Runs with r2SCAN in VASP 6.6.1 determine the share of Hf replaced by Zr at which SrHfO3 (I4/mcm) has a band gap of 4.34 eV, within 0.02 eV. A separate method, PBEsol, supplies the relaxed crystal structures used here. Runs are possible at 0, 25, 50, 75 and 100 % only.

At 100 %, the first calculation gives 4.27 eV. The opening run takes the outermost setting and falls short of the target. No setting lies further out, so the next candidate is 50 %. It gives 4.45 eV. A straight line through the last two runs reaches the target at about 81 %. The nearest available setting is 75 %, and it gives 4.35 eV. This lies within the tolerance, so the search stops here.